# Finding the biaxial strain in the (0001) plane at which Si3Ge (P3m1) reaches a given density

We want to find the biaxial strain in the (0001) plane that brings the density of Si3Ge (P3m1) to 3.137 g/cm³, with a tolerance of 0.020 g/cm³, using PBE calculations in GPAW. The setting cannot be varied freely here, because results can be obtained at -3, -1.5, 0, +1.5 and +3 % and at no other values.

The first run, at +3 %, gives 2.911 g/cm³.

So far the value is too low. Since stretching a crystal usually lowers its density, the next setting should lie on the side that corrects this, and we therefore try 0 %, which gives 3.063 g/cm³.

If the last two results are joined by a straight line, the target falls at about -1.5 %. We calculate at -1.5 %, the available setting nearest to it, and get 3.142 g/cm³.

The result lies within the tolerance, and the search for 3.137 g/cm³ is complete after three runs.

The runs discussed so far are gathered here, listed in the order in which they were performed.

\begin{tabular}{lr}
\hline
strain (\%) & density (g/cm³) \\
\hline
3 & 2.911 \\
0 & 3.063 \\
-1.5 & 3.142 \\
\hline
\end{tabular}